## Target band gap for NaF (rock salt): search over strain along [110] under uniaxial stress

The aim is to find the strain along [110] under uniaxial stress at which NaF (rock salt) has a band gap of 6.127 eV, to within 0.002 eV. Calculations use PBE in GPAW 26.7.0. Runs are possible only at -2, -1, 0, +1 and +2 %, so the answer is limited to these settings.

At +1 %, the first result is 6.074 eV. This is too low, and one run does not show which way to go. A second run at 0 % gives 6.119 eV. Going further in the same direction, the run at -1 % gives 6.128 eV. This is within the tolerance, so the search stops here.

Table of runs to date, in the order performed:

| strain (%) | band gap (eV) |
|---|---|
| 1 | 6.074 |
| 0 | 6.119 |
| -1 | 6.128 |